Goal: find the strain along [001] under uniaxial stress that brings the uniaxial stress of HfC (rock salt) to 6.969 GPa within 1.000 GPa, using PET-OMAD-S calculations in UPET 0.3.1. I can run the calculation at -3, -1.5, +1.5 and +3 % and at no other setting.

My first setting was -3 %, which gives -17.297 GPa. It is known that more stretching needs more tensile stress. The value I have is too low, so I stepped to -1.5 % on the appropriate side and obtained -7.847 GPa. A straight line through the last two runs reaches the target at about +0.9 %. The nearest available setting is +1.5 %, which gives 6.694 GPa. That meets the target within tolerance. I ended the search after three runs.